# Which biaxial strain in the (001) plane gives CoNiPt (Imm2) the volume per atom we want?

I want the volume per atom of CoNiPt (Imm2) to come to 12.574 Å³, within 0.030 Å³, and I search for the biaxial strain in the (001) plane that achieves this with MACE-MPA-0 calculations in MACE. Runs are available at -2, -1, 0, +1 and +2 % and at no other setting.

I begin with 0 %, which yields 12.733 Å³.

The current result is too high. I use the fact that stretching a crystal usually gives it more volume to choose the side, and run −1 %. The result is 12.593 Å³. This is within the tolerance of the target, so I stop here after two runs.